Search for the thickness of a film with (10-10) faces that gives GaAs (wurtzite) the wanted ionisation energy

At which thickness of a film with (10-10) faces does the ionisation energy of GaAs (wurtzite) reach 4.91 eV, within 0.01 eV? This was determined with PBEsol calculations in VASP 6.6.1. At 3.5, 6.9, 10.4 and 13.9 Å, and at no other setting, runs could be performed.

A value of 5.29 eV is obtained in the first run, at 3.5 Å.

Here the opening run sat at a limit of the range and came out too high. The search therefore turns to the remaining side, where 10.4 Å gives 4.91 eV. This lies within the tolerance, so the search ends here.